### Target volume per atom for HfN (rock salt): search over uniaxial strain along z

The search looks for the uniaxial strain along z that brings the volume per atom of HfN (rock salt) to 11.60 Å³ within 0.01 Å³, using PBEsol calculations in the unnamed code. The available settings are -3, -2, -1.5, -1, 0, +0.5, +1, +1.5, +2, +2.5 and +3 %. Runs at other settings are not possible.

The first run, at +1 %, gives 11.52 Å³. The current value is too low. Since stretching a crystal usually gives it more volume, the next run uses +3 %, which gives 11.75 Å³. A straight line through the last two runs reaches the target at about +1.70 %. The nearest available setting, +1.5 %, gives 11.58 Å³. The target lies between the results at +1.5 % and +3 %, so the next run is at +2.5 %, between them. It gives 11.69 Å³. With the target between the results at +1.5 % and +2.5 %, the run at +2 % gives 11.63 Å³. The results for +1.5 % and +2 % bracket 11.60 Å³, and no setting lies between them. Both miss the tolerance. +1.5 % is the closer, at 11.58 Å³. A straight line through the two results crosses the target at about +1.70 %.